## Finding a prescribed volume per atom within crystals of space group P4_12_12

Among 12 crystals of space group P4_12_12, we seek one with a volume per atom of 22.24 Å³ (within 0.50 Å³). Candidates are calculated singly, with PBE in VASP, until one meets this. The mean atomic mass of each candidate is known already. The values are these:

```
candidate  mean atomic mass (u)
ZnSe                      72.18
GaN                       41.87
MgS                       28.18
HO                         8.50
LiCl                      21.20
SiO2                      20.03
TeO2                      53.20
BAs                       42.87
BeS                       20.54
ZnS                       48.72
GaSb                      95.74
SiC                       20.05
```

Among crystals of space group P4_12_12, a higher mean atomic mass has mostly gone together with a larger volume per atom in earlier results, and this is used to choose among the candidates.

1. For the first candidate, LiCl, the volume per atom comes out at 20.50 Å³.
2. As the result lies below the target, the next choice is MgS, with a higher mean atomic mass of 28.18 u. It gives 22.30 Å³.

The result fits the target, so this is the crystal in question. In all, two runs were made.